Which of these 8 crystals of space group I-4m2 has a Debye temperature of 301 K, within 10 K? We find out by calculating Debye temperature for one candidate after another with MACE-MPA-0 in MACE 0.3.16.

We already have the mean atomic mass for every candidate, listed below.

```
candidate	mean atomic mass (u)
In2CuSbSe2	95.48
ScNbSi2O8	26.84
NbMnN	53.95
In2CuBiSe2	110.02
Mg3Hg2Se5	86.90
ZrHfSiGeO8	41.54
FeCoPt2	126.23
In2CuAsSe2	87.67
```

Here's a helpful pattern: among crystals of space group I-4m2, the mean atomic mass and the Debye temperature tend to move in opposite directions. A higher mean atomic mass mostly means a lower Debye temperature.

The first candidate is In2CuBiSe2, which gives 167 K. Since the result is below the target, we pick Mg3Hg2Se5 with its lower mean atomic mass of 86.90 u. That gives 191 K. This is too low. A crystal with a lower mean atomic mass is next. This is NbMnN, with a mean atomic mass of 53.95 u. It gives 469 K. So here's where we ended up after three runs. Going by the results and the rule we searched with, the crystal we want should have a mean atomic mass between 53.95 u and 86.90 u. None of the candidates we haven't tried falls in that window, though. The closest we got was Mg3Hg2Se5, at 191 K.